CdZnS2 (P-4m2): pressure needed for a given maximum zone-centre phonon frequency without LO shift

Target: maximum zone-centre phonon frequency without LO shift of 309.36 cm⁻¹ for CdZnS2 (P-4m2), within 0.60 cm⁻¹. Setting to vary: pressure. Calculations with PBEsol in VASP. The available settings are 0, 0.5, 1 and 2 GPa. Nothing in between can be run.

Run 1, at 0 GPa, gives 306.64 cm⁻¹. The value from the first run was too low. That run was already at an end of the available settings. So the search moves to the one side left. Next is 1 GPa, with 312.45 cm⁻¹. From a straight line through the last two results: about 0.47 GPa. Nearest setting, 0.5 GPa, gives 309.60 cm⁻¹. That is within the tolerance. We stop here.

All runs so far, in the order they were made:

```
pressure (GPa)  max. phonon at Γ, no LO shift (cm⁻¹)
0                                             306.64
1                                             312.45
0.5                                           309.60
```